Aim: find among 9 crystals that contain bromine one whose bulk modulus is 27.74 GPa, within 2.00 GPa. Candidates are run one by one with PET-OMat-S in UPET 0.3.1.

From earlier work, the mean nearest-neighbour distance of each candidate is as follows.

| candidate | structure | mean nearest-neighbour distance (Å) |
|---|---|---|
| Ni2PBr | P-4m2 | 2.2519 |
| Sr10As5Br4Cl | R-3m | 3.1549 |
| MgBr2 | P6_3/mmc | 2.6139 |
| MgVPBr | P4/mmm | 2.5984 |
| Mg2AsBr | R3m | 2.5842 |
| CsRbSn2Br6 | P4/mmm | 3.1814 |
| Ba2PBr | R-3m | 3.2932 |
| Cs2MgTiBr6 | P-3m1 | 2.9448 |
| CsKBa4As2Br4 | Imm2 | 3.3631 |

As a guide: in earlier results for crystals that contain bromine, a larger mean nearest-neighbour distance usually came with a lower bulk modulus.

First up is CsRbSn2Br6, which gives 19.15 GPa. That is too low, so a crystal with a smaller mean nearest-neighbour distance is next: Cs2MgTiBr6, whose mean nearest-neighbour distance is 2.9448 Å. It gives 11.99 GPa. With Cs2MgTiBr6 the value moved away from the target rather than towards it, which shows that mean nearest-neighbour distance is not the whole story. The search continues. As the result is below the target, the next candidate should have a smaller mean nearest-neighbour distance. MgBr2, at 2.6139 Å, comes out at 28.08 GPa. That matches the target of 27.74 GPa. Search closed after three runs.